Which of the 9 crystals that contain hafnium has a maximum zone-centre phonon frequency without LO shift of 1091 cm⁻¹? A result within 10 cm⁻¹ is accepted, and the maximum zone-centre phonon frequency without LO shift is obtained for each candidate separately from LDA calculations in Quantum ESPRESSO.

For all candidates, the mean atomic mass is known in advance. The values are as follows.

```
candidate	structure	mean atomic mass (u)
BaSrHfTiO6	Pmm2	54.7
HfPdSn	half-Heusler	134.5
HfC	rock salt	95.3
HfMoCN	P3m1	75.1
HfO2	P4_2/nmc	70.2
HfSiO4	F-43m	45.1
HfNbN2	P-3m1	74.9
HfTiO4	I-4m2	48.4
Hf2TiC3	P-3m1	73.5
```

Among crystals that contain hafnium, a higher mean atomic mass has mostly been found to go with a lower maximum zone-centre phonon frequency without LO shift. The choice of candidates is guided accordingly. The first candidate is Hf2TiC3, and its maximum zone-centre phonon frequency without LO shift is found to be 696 cm⁻¹. The value lies below the target. A candidate with a lower mean atomic mass is therefore needed, and HfSiO4, with 45.1 u, is calculated, giving 1089 cm⁻¹. The crystal sought has thus been found, after two runs.